### Mean nearest-neighbour distance of GaIn2Sb3 (I-4m2) as a function of biaxial strain in the (001) plane

Target: a mean nearest-neighbour distance of 2.8155 Å for GaIn2Sb3 (I-4m2), within 0.0020 Å. Setting varied: biaxial strain in the (001) plane. Method: PBE in VASP. The data set covers 0, +1, +2 and +3 % and no other settings.

We start at 0 %. This gives 2.7941 Å.
The value so far is too low. Since stretching a crystal usually moves its atoms apart, the next run uses +1 %. It gives 2.8042 Å.
A straight line through the last two runs reaches the target at about +2.1 %. The nearest available setting is +2 %. It gives 2.8146 Å.
This is within the tolerance. The search ends here.